### Finding the pressure that gives SrRuO3 (cubic perovskite) its wanted maximum atomic spin moment

At which pressure does the maximum atomic spin moment of SrRuO3 (cubic perovskite) reach 0.896 μB, within 0.010 μB? Calculations with PBE in Quantum ESPRESSO answer this. Only the settings 0, 3, 6 and 12 GPa are available for a run, and the search stays within them.

We start at 0 GPa and obtain 1.130 μB.
The search starts at the end of the available range, but the value there is too high. As a result, every remaining candidate lies on one side, and 3 GPa comes next. It yields 1.067 μB.
A linear estimate from the last two runs puts the target near 11.1 GPa. We run the nearest available setting, 12 GPa, and obtain 0.895 μB.
The result falls within the tolerance, which completes the search.